### A search over the pressure for a wanted mean nearest-neighbour distance of SrBiNO2 (I4/mcm)

At which pressure does the mean nearest-neighbour distance of SrBiNO2 (I4/mcm) reach 2.209 Å, within 0.002 Å? This is answered by calculations with PET-OMAD-S in UPET. The possible settings for a run are limited to 0, 2.5, 5 and 7.5 GPa, so the answer has to be found among these values.

At 2.5 GPa, the starting point, the calculation gives 2.223 Å. So far the result is too high. It is known that pressure usually brings the atoms closer together. The search therefore continues with 7.5 GPa, and the calculation returns 2.197 Å. From the last two results a linear estimate of 5.2 GPa follows. The nearest available setting to this is 5 GPa, which gives 2.209 Å. The deviation from the target is now within the tolerance. The search therefore ends after three runs.